Calculations with PBE in VASP determine the strain along [010] under uniaxial stress that brings the density of FeCo7 (Cmm2) to 8.962 g/cm³ within 0.010 g/cm³. Of all settings, only -2, -1, 0, +1 and +2 % can be used for runs.

The first run, at 0 %, gives 8.892 g/cm³. The result is too low, and stretching a crystal usually lowers its density. The search therefore continues with -1 %, giving 8.941 g/cm³. Moving further the same way, to -2 %, gives 8.989 g/cm³. Search ended without a match. Results for the adjacent settings -2 % and -1 % enclose 8.962 g/cm³ but are outside tolerance. -1 % comes closest with 8.941 g/cm³, and a straight line between the two crosses the target near -1.4 %.